Calculations with PBEsol, run in VASP, are made one candidate at a time to find which of 10 crystals that contain sodium reaches a density of 3.98 g/cm³, within 0.10 g/cm³. Already available for all candidates is the mean atomic mass, shown in the table.

\begin{tabular}{lr}
\hline
candidate & mean atomic mass (u) \\
\hline
Na8Tl2Br2Cl3F5 (Pm) & 48 \\
NaAsSe2 (R-3m) & 64 \\
Na6Se5O (P3) & 46 \\
NaSc2AgTe4 (P4/mmm) & 91 \\
Na2CaZrO4 (C2/m) & 30 \\
NaLiICl (P4/mmm) & 48 \\
Na2MgGeO4 (C2/m) & 26 \\
NaNb2CuO6 (R3) & 37 \\
Na2O (rutile) & 21 \\
Na2ZnS2 (Ibam) & 35 \\
\hline
\end{tabular}

Earlier results for crystals that contain sodium show that those with a higher mean atomic mass mostly have a higher density. This guides the choice of candidates.

1. For NaNb2CuO6, the first candidate, the calculated density is 5.40 g/cm³.
2. Since the value is too high, we turn to Na2O, with a lower mean atomic mass of 21 u. The result is 2.07 g/cm³.
3. A linear estimate based on the last two results points to a mean atomic mass of about 30 u, and Na2CaZrO4, the nearest remaining candidate at 30 u, yields 3.89 g/cm³.

This is the crystal that was sought, and no further candidates need to be checked.